Search over biaxial strain in the (100) plane for the density of SnO2 (I4_1/amd)

For SnO2 (I4_1/amd), the biaxial strain in the (100) plane giving a density of 6.312 g/cm³, within 0.020 g/cm³, was sought. The runs used PBEsol in VASP. Runs were available for -4.5, -3, -1.5 and 0 %, and only for these.

At 0 %, the starting point, the result was 6.051 g/cm³. −1.5 % was run next and gave 6.178 g/cm³. It lay on the side indicated by physics, since stretching a crystal usually lowers its density and the value so far had been too low. From the last two runs, a linear estimate placed the target near −3.1 %. Since −3 % was the closest available setting, it was used, giving 6.311 g/cm³. The search ended here, since the result was within the tolerance.